PbTiO3 (P4mm): finding the strain along [001] under uniaxial stress that gives the wanted phonon-limited hole mobility at 300 K along the stress

Our target is a phonon-limited hole mobility at 300 K along the stress of 39.42 cm²/(V s) for PbTiO3 (P4mm), within 0.40 cm²/(V s). We vary the strain along [001] under uniaxial stress and calculate each setting with PBEsol in Quantum ESPRESSO. Mobilities combine HSE06 bands (VASP) with GGA electron–phonon couplings (Quantum ESPRESSO). We restrict the search to -1.5, -0.75, 0, +0.75 and +1.5 %, since the setup allows runs at these settings only.

At -0.75 %, the first calculation yields 43.11 cm²/(V s). We are above the target, but one result cannot show the direction. A second run at 0 % gives 41.31 cm²/(V s).

The last two runs define a straight line that meets the target at roughly +0.79 %. We take +0.75 %, the nearest available setting, and obtain 39.15 cm²/(V s). That meets the tolerance, and the search for 39.42 cm²/(V s) ends here.